The search seeks, among 13 crystals of three elements, one with a density of 12.5 g/cm³ to within 0.2 g/cm³, calculating each candidate in turn with EAM in LAMMPS. For each candidate the mean atomic mass is known beforehand:

| candidate | mean atomic mass (u) |
|---|---|
| FeCoNi (Pmc2_1) | 57.8 |
| Co4Ni5Cu3 (Pmm2) | 60.0 |
| Al2Ni5Pt (I4/mmm) | 67.8 |
| Ni2PdPt (Pmm2) | 104.7 |
| NiPd2Pt2 (Cm) | 132.3 |
| NiPd2Pt (Pmm2) | 116.7 |
| AlAuPd6 (P4/mmm) | 107.8 |
| CoNi2Pd (P3m1) | 70.7 |
| FeCoPd2 (Cmmm) | 81.9 |
| Co6CuPd (Pmm2) | 65.4 |
| NiPdPt (P3m1) | 120.1 |
| FeNi2Pt (F-43m) | 92.1 |
| CoNi2Cu3 (P3m1) | 61.2 |

Among crystals of three elements, a higher mean atomic mass has mostly gone with a higher density in earlier results. The choice of candidates follows this rule. Calculation begins with NiPd2Pt2, whose density is 15.7 g/cm³. To lower the result, Ni2PdPt, with a lower mean atomic mass of 104.7 u, is calculated next: 13.7 g/cm³. From the last two results, a linear estimate gives a mean atomic mass of about 88.1 u. The closest candidate left is FeNi2Pt (92.1 u), which gives 13.2 g/cm³. A straight line through the last two results puts the target at a mean atomic mass of about 74.5 u. Of those left, CoNi2Pd comes nearest (70.7 u) and gives 9.6 g/cm³. The last two results, joined by a straight line, point to a mean atomic mass near 87.9 u. Among those left, FeCoPd2 at 81.9 u is closest, and it gives 10.3 g/cm³. The results so far and the search rule place the sought crystal at a mean atomic mass between 81.9 u and 92.1 u, but none of the remaining candidates falls in this range. The closest result, 13.2 g/cm³, was obtained for FeNi2Pt.